The question here is at which strain along [010] under uniaxial stress the volume per atom of Ta2O5 (Cmmm) reaches 13.527 Å³, within 0.010 Å³. We answer it with LDA calculations in SIESTA 5.4.2. The available settings are limited to -2, -1, 0, +1 and +2 %.

The first run, at −1 %, gives 13.354 Å³. Our current value is too low, and stretching a crystal usually gives it more volume. The search therefore moves to +1 %, which gives 13.472 Å³. Drawing a straight line through the last two results, we expect the target near +1.9 %. We take the closest available setting, +2 %, and get 13.524 Å³. This is close enough to the target, and no further runs are needed.